Dependence of the mean nearest-neighbour distance of TiTaAl4 (Amm2) on biaxial strain in the (010) plane

At which biaxial strain in the (010) plane does the mean nearest-neighbour distance of TiTaAl4 (Amm2) equal 2.710 Å, within 0.001 Å? The question is answered by PET-OMAD-S calculations in UPET. The setting can take only the values -2, -1, 0, +1 and +2 %, and no others are available for calculation.

The search begins at 0 %, where the result is 2.704 Å. At this stage the result was too low. It is known that stretching a crystal usually moves its atoms apart. Accordingly, the search moved to +2 %, where the calculated value was 2.718 Å.

Drawing a straight line through the two latest results gives about +0.9 % for the target. The run is made at +1 %, the nearest available setting, and yields 2.710 Å. The target of 2.710 Å is reached at +1 %, with a value of 2.710 Å. This completes the search after three runs.